We set out to find which of 12 films with (010) faces has a surface energy of 0.268 J/m², within 0.060 J/m², calculating the surface energy with r2SCAN in VASP for one candidate at a time.

The mean nearest-neighbour distance of each candidate is known from earlier calculations and is listed in the table below.

| candidate | crystal structure | film | mean nearest-neighbour distance (Å) |
|---|---|---|---|
| GeSnTe2(010) | Cm | 8.6 Å | 2.8266 |
| Al3GaIn2As3P3(010) | Cm | 18.2 Å | 2.4058 |
| Al3SbPN(010) | Cm | 5.4 Å | 2.0784 |
| Al4GaAsP4(010) | Cm | 3.9 Å | 2.2931 |
| Ta2O5(010) | Pmmn | 19.5 Å | 1.9198 |
| AlCuAg2(010) | Cm | 7.4 Å | 2.5562 |
| Ga6As5P(010) | Cm | 11.9 Å | 2.4040 |
| Al5GaSb6(010) | Cm | 19.8 Å | 2.6635 |
| NiPdSiGe(010) | Pmc2_1 | 5.9 Å | 2.3415 |
| InAlN2(010) | Cm | 8.3 Å | 1.9163 |
| Zn5HgTe6(010) | Cm | 6.5 Å | 2.6230 |
| ScOF(010) | P2_1/c | 7.7 Å | 2.0063 |

Within films with (010) faces, earlier results show the mean nearest-neighbour distance and the surface energy moving in opposite directions for the most part, with a larger mean nearest-neighbour distance mostly meaning a lower surface energy, and this informed the order of the search. We began with NiPdSiGe(010) and obtained a surface energy of 1.680 J/m². Since the value lay above the target, the next candidate was GeSnTe2(010), which has a larger mean nearest-neighbour distance of 2.8266 Å, and its calculation returned 0.230 J/m². With this result the sought crystal had been found, and no further candidates were examined.